Which of 15 films with (0001) faces has an ionisation energy of 9.64 eV within 0.20 eV? To answer this, the ionisation energy was calculated candidate by candidate using HSE06 in VASP. The structures used in these calculations had previously been relaxed with PBE.

For each candidate, the band gap is available from earlier calculations and is given in the following table.

| candidate | crystal structure | film | band gap (eV) |
|---|---|---|---|
| In2S3(0001) | R-3c | 11.9 Å | 1.7 |
| Ge3Br(0001) | – | 10 Å, H-capped, Br at the surface | 0.6 |
| Rh2O3(0001) | R-3c | 7.0 Å | 1.7 |
| Sn3N4(0001) | P6_3/m | 3.5 Å | 2.2 |
| SiO2(0001) | P3_221 | 5.5 Å | 5.1 |
| Cu3AgO2(0001) | R-3m | 9.2 Å | 2.1 |
| Si3N4(0001) | P6_3/m | 5.9 Å | 3.6 |
| B6P(0001) | R-3m | 7.9 Å | 2.2 |
| AlP(0001) | R-3m | 6.6 Å | 3.0 |
| Li3Bi(0001) | P6_3/mmc | 8.5 Å | 1.4 |
| GeO2(0001) | P3_221 | 7.7 Å | 4.2 |
| MgO(0001) | P6_3/mmc | 10.6 Å | 4.8 |
| Te(0001) | P3_121 | 6.0 Å | 0.7 |
| Al2O3(0001) | R-3c | 6.6 Å | 6.5 |
| Y2O3(0001) | R-3c | 10.1 Å | 3.4 |

Among films with (0001) faces, a larger band gap has mostly gone with a higher ionisation energy in earlier results, and the selection was made accordingly.

Starting with Sn3N4(0001), the ionisation energy comes out as 6.83 eV. To raise the result, a candidate with a larger band gap was selected: SiO2(0001), with 5.1 eV. It gives 9.55 eV. SiO2(0001) meets the target with 9.55 eV, after two runs.